# Screening crystals of space group P-3m1 for a target elastic constant C11

Among 11 crystals of space group P-3m1, a crystal with an elastic constant C11 of 285.1 GPa, within 9.0 GPa, was sought. Candidates were calculated one after another using PET-OMat-S in UPET. The following values of mean nearest-neighbour distance, one per candidate, came from earlier calculations.

| candidate | mean nearest-neighbour distance (Å) |
|---|---|
| NaCu4Se4 | 2.4759 |
| Co3Pd2 | 2.5227 |
| TlIr2Pb2 | 2.8916 |
| Fe3Co2Ni | 2.4504 |
| Zr2InS3 | 2.7337 |
| Al3NiCu2 | 2.5192 |
| Mn2Fe | 2.5025 |
| CrPtTe2 | 2.8118 |
| Co3Pd | 2.5119 |
| BaCd2As2 | 2.9027 |
| MgNi2O3 | 2.1130 |

The choice was guided by earlier results for crystals of space group P-3m1: in most of them, a larger mean nearest-neighbour distance came with a lower elastic constant C11.

The search began with TlIr2Pb2, whose elastic constant C11 came out as 120.3 GPa.

Being too low, the value called for a crystal with a smaller mean nearest-neighbour distance. Mn2Fe, at 2.5025 Å, was chosen and gave 274.7 GPa.

The last two results, joined by a straight line, suggested a mean nearest-neighbour distance of about 2.4763 Å. The next run was therefore for NaCu4Se4, at 2.4759 Å, and gave 82.1 GPa.

NaCu4Se4 went against the expected trend, moving the result away from the target. Since mean nearest-neighbour distance did not account for this alone, the search continued. To bring the value up toward the target, MgNi2O3 was taken next for its smaller mean nearest-neighbour distance of 2.1130 Å. The result was 309.0 GPa.

Being too high, the value called for a crystal with a larger mean nearest-neighbour distance. Fe3Co2Ni, at 2.4504 Å, was chosen and gave 281.1 GPa.

This crystal was accepted as the one sought, which ended the search.